Locating a target band gap for MoN2 (P-6m2) by scanning the biaxial strain in the (0001) plane

We determine the biaxial strain in the (0001) plane at which the band gap of MoN2 (P-6m2) reaches 1.31 eV within 0.01 eV, using HSE06 calculations in Quantum ESPRESSO. All structures had previously been relaxed at the r2SCAN level. Within this study, simulations are restricted to 0, +0.75, +1.5 and +2.25 %.

We start at 0 % and obtain 1.39 eV. Here the first setting, taken from one end of the range, gave too high a result. Consequently, the search moves to +1.5 %, which gives 1.22 eV. The linear estimate from the last two runs is about +0.71 %. At +0.75 %, nearest to it, the result is 1.31 eV. This lies within the tolerance of the target, so the search ends after three runs.

For reference, each run is given below in chronological order.

```
strain (%)  band gap (eV)
0                    1.39
1.5                  1.22
0.75                 1.31
```